# Determination of the pressure at which TaAlCoRu (P4mm) attains a specified lattice parameter c

At what pressure does the lattice parameter c of TaAlCoRu (P4mm) reach 5.8740 Å, within 0.0040 Å? Calculations with MACE-MPA-0 in MACE 0.3.16 are used to answer this. The settings open to calculation are restricted to 0, 2, 4 and 6 GPa.

The initial run is made at 0 GPa and gives 5.8823 Å. The search has so far produced a value that is too high. Because pressure usually shortens the lattice parameters, it proceeds to 4 GPa, where the result is 5.8440 Å.

The target falls between the results at 0 GPa and 4 GPa. The setting 2 GPa lies between them, and there the result is 5.8623 Å. Between the adjacent settings 0 GPa and 2 GPa the result passes through the target of 5.8740 Å, but neither value is within the tolerance. The best available is 0 GPa, at 5.8823 Å. By linear interpolation the target would be reached at about 0.8 GPa.

For reference, the runs are set out below in the order in which they were made.

| pressure (GPa) | c (Å) |
|---|---|
| 0 | 5.8823 |
| 4 | 5.8440 |
| 2 | 5.8623 |